This part concerns BN (zinc blende). Using WC calculations in GPAW 26.7.0, I search for the pressure at which its density is 3.594 g/cm³, give or take 0.007 g/cm³. I have set up calculations at 0, 4, 8 and 16 GPa only. Settings between these values are not possible.

My first calculation was at 0 GPa. The result is 3.520 g/cm³.

The value so far was too low. Since pressure raises the density, I moved to 4 GPa, on the side this points to, and obtained 3.556 g/cm³.

Fitting a line to the last two runs puts the target at about 8.2 GPa, so I went to 8 GPa as the nearest setting. It gives 3.591 g/cm³.

This result lies within the tolerance, and I ended the search at this point.